Search among films with (11-20) faces for a specified electron affinity

Question: which of 11 films with (11-20) faces has an electron affinity of 2.7 eV, within 0.1 eV? The electron affinity is calculated for one candidate at a time with r2SCAN in GPAW. From earlier calculations, the band gap of each candidate is:

| candidate | crystal structure | film | band gap (eV) |
|---|---|---|---|
| SrGaSiH(11-20) | P3m1 | 6.3 Å | 0.2 |
| ZnHgTeSe(11-20) | P3m1 | 4.3 Å | 2.3 |
| Al2SbP(11-20) | R3m | 12.4 Å | 0.9 |
| PbClF(11-20) | P6_3/mmc | 8.5 Å | 4.3 |
| AlGaBAs3(11-20) | P3m1 | 3.8 Å | 1.9 |
| InN(11-20) | wurtzite | 7.1 Å | 0.7 |
| PbSbAsO6(11-20) | P312 | 5.2 Å | 3.6 |
| CaZn2P2(11-20) | P-3m1 | 4.0 Å | 2.0 |
| Al2SbAs(11-20) | R3m | 6.3 Å | 0.4 |
| Si(11-20) | R-3 | 11.7 Å, H-capped | 0.8 |
| MgTe(11-20) | wurtzite | 13.7 Å | 3.3 |

Earlier results for films with (11-20) faces show that those with a larger band gap mostly have a smaller electron affinity. This guides the choice of candidates.

A first calculation for Al2SbP(11-20) returns 4.2 eV. Too high. Moving to a larger band gap, the next candidate is MgTe(11-20) (3.3 eV), which gives 2.9 eV. A straight line through the last two results puts the target at a band gap of about 3.7 eV. Of the remaining candidates, PbSbAsO6(11-20) comes nearest (3.6 eV), and it gives 3.3 eV. Against expectation, PbSbAsO6(11-20) lands further from the target. Band gap alone does not decide the outcome, and the search goes on. Next, PbClF(11-20), picked for its larger band gap of 4.3 eV because the last value was too high. It returns 2.6 eV. This is the crystal the search was looking for, so it ends here.